At which strain along [001] under uniaxial stress does the density of ZnSnPbSe4 (I-4) come to 5.55 g/cm³, within 0.01 g/cm³? We determine this with PBEsol in VASP. Only the settings -2, -1, 0, +1 and +2 % are open to calculation.

Our first run uses 0 % and returns 5.52 g/cm³. So far the result is too low, and stretching a crystal usually lowers its density. The search therefore continues with -2 % and obtains 5.58 g/cm³. From a linear estimate through the last two runs, the target lies at about -1.0 %. The closest setting we can use is -1 %, which gives 5.55 g/cm³. The value falls within the tolerance, and the search concludes here.